At which biaxial strain in the (001) plane does YBiSbBrO4 (I4/mmm) attain a minimum direct gap of 1.413 eV within 0.010 eV? I address this question with PBEsol in VASP. Only the settings -0.75, 0, +0.75 and +1.5 % could be computed, so the answer has to be chosen from among them.

My first run, at 0 %, gives 1.494 eV. This is too high, and a single run does not show which direction to take, so I run a second calculation at +1.5 %. It gives 1.332 eV. From a linear estimate based on the last two runs, I expect the target near +0.75 %. I run the closest available setting, +0.75 %, and obtain 1.415 eV. This is close enough to 1.413 eV to meet the tolerance, and I stopped there.